We look for the biaxial strain in the (001) plane that gives HfO2 (Pca2_1) a density of 10.51 g/cm³, to within 0.03 g/cm³, using SevenNet-0 in SevenNet 0.13.0. We can run the calculations only at -2, -1, 0, +1 and +2 %.

The run at 0 % gives 10.37 g/cm³. The current value is too low. Because stretching a crystal usually lowers its density, the search continues with -2 % and gets 10.65 g/cm³.

Drawing a straight line through the last two points puts the target near -1.0 %. At -1 %, the nearest option, we obtain 10.51 g/cm³. The result falls within the tolerance, and the search ends.